At what biaxial strain in the (001) plane does LaIrGe3 (I4mm) reach a density of 9.24 g/cm³, to within 0.02 g/cm³? Calculations with r2SCAN in VASP 6.6.1 answer this. The runs are restricted to -1, 0, +1 and +2 %. No other settings can be used.

The first run, at 0 %, gives 9.13 g/cm³. The current value is too low. It is known that stretching a crystal usually lowers its density, so −1 % is the sensible next step. The run at −1 % gives 9.24 g/cm³. The result lies within the tolerance, which ends the search after two runs.